## Searching crystals that contain nitrogen for a given band gap

The aim is to find, among 11 crystals that contain nitrogen, one with a band gap of 2.88 eV, within 0.10 eV. Candidates are calculated one by one with MS2 in GPAW. Before these calculations, each structure was relaxed with r2SCAN.

Candidates with their known mean atomic mass:

| candidate | mean atomic mass (u) |
|---|---|
| AlInAsN (P3m1) | 57.68 |
| Sc2AlBN4 (Pm) | 22.97 |
| GaN (zinc blende) | 41.87 |
| CuCSN (R3m) | 30.41 |
| Na2PC2N (Pmm2) | 19.16 |
| InN (rock salt) | 64.41 |
| ZnGaN2 (P-4m2) | 40.78 |
| AlIn3N4 (Cm) | 53.43 |
| NbW2CN2 (Pm) | 83.44 |
| GaN (rock salt) | 41.87 |
| YScAlN3 (Cm) | 33.81 |

Earlier results for crystals that contain nitrogen show that those with a higher mean atomic mass mostly have a smaller band gap. This guides the choice of candidate.

1. Starting with GaN (zinc blende) gives 1.87 eV.
2. Below the target. Sc2AlBN4 has a lower mean atomic mass, 22.97 u, and gives 2.39 eV.
3. The last result is too low. A lower mean atomic mass points to Na2PC2N (19.16 u), which gives 2.83 eV.

After three runs, Na2PC2N reaches the target with 2.83 eV.